Which strain along [001] under uniaxial stress gives Ga3As2P (Cm) a minimum direct gap of 1.210 eV? A result within 0.020 eV counts as a hit. Runs are made with GLLB-SC in GPAW 26.7.0. Before these calculations, all structures were relaxed with PBE. Only a fixed set of settings is available. These are -2.4, -1.2, 0, +1.2 and +2.4 %.

The first setting tried is +2.4 %. It yields 0.967 eV. The first run was made at an extreme setting. Its result was too low. That leaves only the settings on one side. The next choice is 0 %, which gives 1.167 eV.

The direction was right, but the step was too small. The next run is at -2.4 %. The result is 1.258 eV. Draw a straight line through the last two results. It meets the target near -1.1 %. The closest setting we can use is -1.2 %, which gives 1.257 eV. Here the target of 1.210 eV lies between two neighbouring settings, -1.2 % and 0 %. Neither of their results is within the tolerance. Of the two, 0 % comes closest, at 1.167 eV. Interpolating linearly, the target would be met at about -0.6 %.